**Finding the share of In replaced by Al that gives In4SbAsP2 (Pmm2) a wanted volume per atom**

At which share of In replaced by Al does In4SbAsP2 (Pmm2) have a volume per atom of 26.15 Å³, within 0.30 Å³? To find out, we run PBE calculations in VASP 6.6.1 at several settings. Calculations are available only at 0, 25, 50, 75 and 100 %, so the answer has to be chosen from among these settings.

Starting at 25 %, the result is 27.82 Å³. Since the result is too high and a single point gives no direction, a second run at 50 % is needed. It yields 26.34 Å³. That is close enough to the target, and the search is complete after two runs.